### Searching among crystals of space group Im-3m for a chosen transverse speed of sound

The task is to find, among 11 crystals of space group Im-3m, a crystal with a transverse speed of sound of 2.20 km/s, within 0.08 km/s. We calculate the transverse speed of sound for one candidate after another, with PBEsol in the unnamed plane-wave code. Earlier calculations provide the volume per atom of every candidate, which we collect here.

```
candidate	volume per atom (Å³)
InNi4Ge3	13.19
V3W5	14.59
Ti3Mo5	15.23
Al4NiRu3	12.84
Hf3VCo4	14.38
Th4As3P	22.94
Al4Rh3Ru	13.09
Ta3Mo5	16.06
Al4RhRu3	13.15
Al4Co3Ni	11.39
Th4AsP3	22.04
```

The choice is guided by what earlier results show for crystals of space group Im-3m. Within this group, a larger volume per atom mostly comes with a lower transverse speed of sound.

For Al4Rh3Ru, the first crystal we calculate, the transverse speed of sound is 3.87 km/s. We are above the target, and a crystal with a larger volume per atom comes next: Th4AsP3, at 22.04 Å³. Its result is 2.21 km/s. This is close enough to the target, so we have found the crystal in question.